## GaSb (zinc blende): mean nearest-neighbour distance against pressure

Which pressure brings the mean nearest-neighbour distance of GaSb (zinc blende) to 2.5495 Å? We accept results within 0.0050 Å. Each run is done with VASP at the r2SCAN+D4 level. Runs are only possible at 0, 2, 4, 6 and 8 GPa.

Run 1 is at 0 GPa and gives 2.6440 Å. So far the result is too high. From physics, pressure usually brings the atoms closer together. The next setting is chosen on the side this points to. 2 GPa gives 2.6148 Å. From a linear estimate, the target lies at about 6.5 GPa. We pick 6 GPa, the nearest available setting, and get 2.5682 Å. Drawing a straight line through the last two results gives about 7.6 GPa. The next run is at 8 GPa, the nearest option. The result is 2.5487 Å. This matches 2.5495 Å within the tolerance. No further runs are needed.

This table gathers all runs described so far. Each row is one run, in order.

| pressure (GPa) | mean nearest-neighbour distance (Å) |
|---|---|
| 0 | 2.6440 |
| 2 | 2.6148 |
| 6 | 2.5682 |
| 8 | 2.5487 |